Finding a crystal with a chosen bulk modulus among crystals that contain tantalum

Among 13 crystals that contain tantalum, one with a bulk modulus of 345 GPa, within 9 GPa, is to be found. Candidates are calculated one by one with r2SCAN in VASP.

For each candidate, the volume per atom is available from earlier calculations, as listed here.

```
candidate           volume per atom (Å³)
TaAl3 (I4/mmm)                    15.621
TaRu3 (Cu3Au type)                14.571
TaHg3 (Cu3Au type)                19.951
TaAs (rock salt)                  18.015
TaNb3C4 (Pm-3m)                   11.220
Ta3Au (Pm-3n)                     17.718
Ta4C3N (Pm-3m)                    11.028
TaW2N3 (R32)                      10.430
TaAs (I4_1md)                     17.397
BaTaNO2 (P4/mmm)                  13.839
Ta3Sb (Pm-3n)                     18.351
TaFe2W (Heusler)                  13.983
TaMoN2 (P-6m2)                    10.495
```

Since earlier results for crystals that contain tantalum show the bulk modulus mostly falling as the volume per atom rises, we choose candidates with this in mind.

1. We start with TaRu3. The calculation gives 301 GPa.
2. Too low. We therefore choose BaTaNO2, whose volume per atom is smaller (13.839 Å³), and find 205 GPa.
3. For BaTaNO2 the result moved the wrong way. The volume per atom is a useful guide but not a complete one, so we continue. Since the value is too low, we look for a smaller volume per atom. TaW2N3, at 10.430 Å³, gives 395 GPa.
4. A straight line through the last two results puts the target at a volume per atom of about 11.327 Å³. Of the remaining crystals, TaNb3C4 comes nearest (11.220 Å³), and it gives 320 GPa.
5. The linear estimate from the last two results is a volume per atom of about 10.957 Å³. We take Ta4C3N, whose volume per atom of 11.028 Å³ is nearest, and obtain 344 GPa.

The result fits the target of 345 GPa, so this is the crystal we wanted. In all, the search took five runs.